# Tuning the lattice parameter c of LaVO4 (I4_1/amd) by varying the pressure

The aim of this part was to find the pressure at which the lattice parameter c of LaVO4 (I4_1/amd) reached 6.5182 Å, within 0.0020 Å. To answer this, calculations were run with mBEEF in VASP. Calculations could be done only for the settings 0, 1.5, 3 and 4.5 GPa, and no values between or beyond these were available.

At 0 GPa, the first calculation gave 6.5337 Å. At this point the value was too high. From physics, pressure usually shortens the lattice parameters. Following this, 1.5 GPa was run next and gave 6.5174 Å. Since this lay within the tolerance, no further runs were needed, and two runs had been made in total. Interpolating between the runs, exactly 6.5182 Å would have been reached at about 1.43 GPa.